We search 17 crystals of space group Cmmm that contain ruthenium for a density of 11.9 g/cm³, within 0.2 g/cm³. One candidate is calculated at a time, with MACE-MPA-0 in MACE.

Candidates and their known mean atomic mass:

```
candidate   mean atomic mass (u)
Fe5Pt2Ru                    96.3
NbIr2RuO8                   58.9
TaRuO4                      57.7
RuPbSe4                    104.0
BaSr2Ru3O9                  50.7
RuPbO4                      62.0
Ba4TiRuO8                   59.0
IrRuO4                      59.5
Ir2RuWO8                    66.4
Al8Cu6IrRu                  55.7
CoRu                        80.0
Ca4TiRuO8                   31.2
Co2NiRu                     69.4
ZrRu3N4                     56.3
Al4CoPtRu2                  70.5
Ru3WO8                      51.3
PtRuO4                      60.0
```

Earlier results for crystals of space group Cmmm that contain ruthenium show that those with a higher mean atomic mass mostly have a higher density. This guides the choice.

1. The search begins with PtRuO4, which gives 8.9 g/cm³.
2. This is too low. So a crystal with a higher mean atomic mass is next: CoRu, with 80.0 u. It gives 10.2 g/cm³.
3. Below the target, so we move to a higher mean atomic mass. Fe5Pt2Ru has 96.3 u and gives 12.0 g/cm³.

This is the one that was looked for. The search stops after three runs.